At what biaxial strain in the (11-20) plane does the in-plane stress of GeSiC2 (R3m) reach 4.652 GPa, within 0.500 GPa? This is determined by calculations with PET-OMAD-S in UPET. Runs can be carried out at the following settings only: -1, -0.5, +0.5 and +1 %.

Starting at +0.5 %, the result is 2.360 GPa. As more stretching needs more tensile stress, and the present result is too low, the setting +1 % lies on the appropriate side. Its run gives 4.657 GPa. This value meets the tolerance, and no further runs are needed.